Goal: a volume per atom of 15.385 Å³ for NbSiAs (P4/nmm), within 0.030 Å³, by adjusting the pressure. All runs use PBEsol in VASP 6.6.1. Calculations can be run at 0, 2, 4 and 6 GPa, but not at values in between or beyond these.

Starting at 0 GPa, I get 15.848 Å³.

So far the result has been too high. Pressure lowers the volume per atom, which is why I chose 2 GPa for the next run. The result was 15.664 Å³.

Still short of the target, I go further in the same direction, to 4 GPa, which gives 15.490 Å³.

A straight line through the last two runs reaches the target at about 5.2 GPa. The nearest available setting is 6 GPa, which gives 15.327 Å³.

Between the neighbouring settings 4 GPa and 6 GPa the result passes 15.385 Å³, but it lands within the tolerance at neither. The nearest result is 15.327 Å³, at 6 GPa. A straight-line estimate places the target at about 5.3 GPa.